Our target is a substitution energy of 0.521 eV, within 0.100 eV, among 13 point defects in crystals that contain aluminium. The substitution energy is calculated one crystal at a time with PET-OMat-S in UPET 0.3.1. From earlier calculations we already know the distance to the site's neighbours of each candidate:

| candidate | crystal structure | defect | mean distance to neighbours (Å) |
|---|---|---|---|
| GaAlAs2 | P3m1 | Sn-doped, cell of 36 atoms | 2.63 |
| Al2SbAs | R3m | Sn-doped, cell of 28 atoms | 2.78 |
| AlBi3O6 | R3 | Pb-doped, cell of 30 atoms | 2.62 |
| Zr5Al2C3 | R-3m | B-doped, cell of 30 atoms | 2.37 |
| Zr3AlIn2 | P4/mmm | Sn-doped, cell of 24 atoms | 3.05 |
| Al2Ga3As2P3 | Cm | Ni-doped, cell of 30 atoms | 2.28 |
| Al4C3 | R-3m | Mg-doped, cell of 28 atoms | 2.13 |
| AlBN2 | P3m1 | Sc-doped, −2% biaxial strain in the (0001) plane, cell of 32 atoms | 1.95 |
| GaAlP2 | R3m | C-doped, cell of 28 atoms | 2.03 |
| TiTaAl4 | Amm2 | Ge-doped, cell of 36 atoms | 2.86 |
| Ti4Nb3Al9 | P4/mmm | Mn-doped, cell of 32 atoms | 2.80 |
| ScAlGa2O6 | R3 | Zn-doped, cell of 40 atoms | 2.14 |
| AlCu | P4/mmm | Fe-doped, +1.5% biaxial strain in the (001) plane, cell of 32 atoms | 2.72 |

The choice is guided by earlier results for point defects in crystals that contain aluminium, in which those with a larger distance to the site's neighbours mostly have a lower substitution energy.

The first candidate is Sn-doped Al2SbAs, and its substitution energy comes out as 0.903 eV.

Above the target, so we choose Ge-doped TiTaAl4, whose distance to the site's neighbours of 2.86 Å is larger, and obtain 0.453 eV.

This crystal meets the target, and we stop after two runs.